My aim is a crystal among 9 crystals that contain rubidium with a band gap of 6.4 eV, give or take 0.2 eV. I run r2SCAN+rVV10 calculations in VASP for one candidate after another. The crystal structures used here had already been relaxed with r2SCAN before I ran these calculations. For every candidate I already have the mean atomic mass, given in this table.

| candidate | structure | mean atomic mass (u) |
|---|---|---|
| Rb5Sr2Bi3 | I4/mmm | 123.0 |
| Rb2SnF6 | Fm-3m | 44.8 |
| CsRb3Pb4Br12 | Pm | 108.8 |
| Rb2SnI6 | Fm-3m | 116.8 |
| RbAsF6 | R-3 | 34.3 |
| Rb2GeF6 | Fm-3m | 39.7 |
| Rb2SnCl6 | Fm-3m | 55.8 |
| Rb2SnBr6 | Fm-3m | 85.5 |
| Cs3RbLi2In2Cl12 | R3m | 57.7 |

Earlier results for crystals that contain rubidium show that those with a higher mean atomic mass mostly have a smaller band gap, and I used this to guide my choice.

The first candidate is CsRb3Pb4Br12, with a band gap of 3.2 eV. Since the result is too low, I moved to Cs3RbLi2In2Cl12, whose mean atomic mass is lower at 57.7 u. The result is 4.0 eV. The value is too low. So the next pick is RbAsF6, whose mean atomic mass is lower, at 34.3 u. It gives 6.5 eV. With 6.5 eV for RbAsF6, the target of 6.4 eV is met. In all I made three runs.